Calculations with PBE in GPAW, one candidate at a time, are used to find which of 9 crystals of four elements has an effective hole mass of 1.2 mₑ, allowing 0.1 mₑ. Previous calculations supply the starting point here, namely the band gap of each candidate:

| candidate | band gap (eV) |
|---|---|
| MgZnCd2Te4 (Ama2) | 1.0 |
| Zn2HgPbTe4 (Cm) | 0.9 |
| NaAgBrCl (R3m) | 2.2 |
| Zn4Te2SeS (Cm) | 0.9 |
| Hf2SiGeO8 (Cmmm) | 1.5 |
| Sc2GaInO6 (P-3m1) | 2.0 |
| YAl3P2N2 (Cm) | 0.8 |
| AlGa2B3P6 (Cm) | 0.6 |
| MgPbTeSe (R3m) | 0.5 |

For crystals of four elements, previous calculations show that those with a larger band gap usually also have a larger effective hole mass, and the search makes use of this trend.

For MgZnCd2Te4, the first crystal tried, the result is 0.2 mₑ.

The result falls short, which calls for a crystal with a larger band gap. The choice falls on NaAgBrCl, at 2.2 eV, and the calculation gives 1.2 mₑ.

The result sits close enough to the target to settle the matter, and the search ends with this crystal after two runs.